Finding a crystal with the right band gap among crystals that contain potassium

The question here is which of 12 crystals that contain potassium has a band gap of 3.21 eV, within 0.10 eV. We calculate the band gap one candidate at a time with HSE06@PBE in GPAW. The crystal structures were relaxed beforehand with PBEsol, and these calculations start from those structures. The table below gives the mean atomic mass of each candidate, which we know in advance.

```
candidate                 mean atomic mass (u)
KSrH3 (cubic perovskite)                  25.9
K4Li4Se3S (I4mm)                          37.8
KInP2O7 (C2)                              29.8
K5NaSe3 (P-62m)                           50.6
K2Ge2Br3Cl3 (P-4m2)                       57.0
K2AgBiI6 (Fm-3m)                         115.6
KLiNb2O6 (R3)                             32.8
K2PtS2 (Immm)                             67.5
CsK3Se6 (Cm)                              72.4
K4BeSb2 (R-3m)                            58.4
K2PtCl6 (P4/mnc)                          54.0
K2PdF6 (Fm-3m)                            33.2
```

Among crystals that contain potassium, earlier results show that a higher mean atomic mass mostly comes with a smaller band gap. This guides which candidate we try next. We start with K2PdF6, and its band gap comes out as 4.42 eV. The result exceeds the target. The next choice, K2PtCl6, has a higher mean atomic mass of 54.0 u and gives 3.16 eV. This result is close enough to 3.21 eV, which makes it the crystal we were after.